Screening crystals of three elements by formation energy

Which of 14 crystals of three elements reaches a formation energy of -2.9243 eV/atom, within 0.1000 eV/atom? We answer this with PBEsol in VASP 6.6.1, calculating one candidate at a time.

Earlier calculations give the mean nearest-neighbour distance of each candidate, listed below.

\begin{tabular}{lr}
\hline
candidate & mean nearest-neighbour distance (Å) \\
\hline
Al2NiRu (P4mm) & 2.52 \\
SrTaO3 (cubic perovskite) & 2.18 \\
Li2PtF6 (P4\_2/mnm) & 1.96 \\
LuMnHg2 (P4/mmm) & 2.92 \\
Hf4SiN3 (P6\_3/mmc) & 2.30 \\
Rb2FeO4 (Cmcm) & 2.00 \\
Mg3TeS2 (P31m) & 2.49 \\
VAlO3 (R32) & 1.91 \\
LiZnP (half-Heusler) & 2.46 \\
W2Si3Ge (Pm) & 2.60 \\
NiCu2Ag (R3m) & 2.51 \\
ZrCu4Pd3 (Im-3m) & 2.62 \\
SrAg4P2 (R-3m) & 2.66 \\
K3Ag3P2 (Pmmm) & 2.75 \\
\hline
\end{tabular}

In earlier results, crystals of three elements whose mean nearest-neighbour distance is larger mostly show a formation energy that is higher. The choice of candidates relies on this. We start with LuMnHg2, whose formation energy comes out as -0.1148 eV/atom. To bring the value down, the next candidate is SrTaO3, with a smaller mean nearest-neighbour distance of 2.18 Å. It gives -2.9847 eV/atom. The result falls within the tolerance of the target, so this crystal is the one sought, found after two runs.